In this example we ask at which thickness of a film with (100) faces the density of states near the Fermi level of WMoSi4 (C2/m) reaches 0.411 states/eV per atom, within 0.040 states/eV per atom. We answer the question with calculations using PBEsol in GPAW. The available settings are limited to 3.9, 7.8, 11.7 and 15.6 Å, and the answer must be sought among these.

The first run, at 3.9 Å, gives 1.131 states/eV per atom. Since the first run sat at the edge of the available settings and its value was too high, the remaining settings all lie on one side. Of these, 7.8 Å is tried next and gives 0.560 states/eV per atom. We are still short of the target, although the direction is right. We therefore proceed to 11.7 Å and find 0.417 states/eV per atom. The result meets the target of 0.411 states/eV per atom within the tolerance, and no further runs are needed.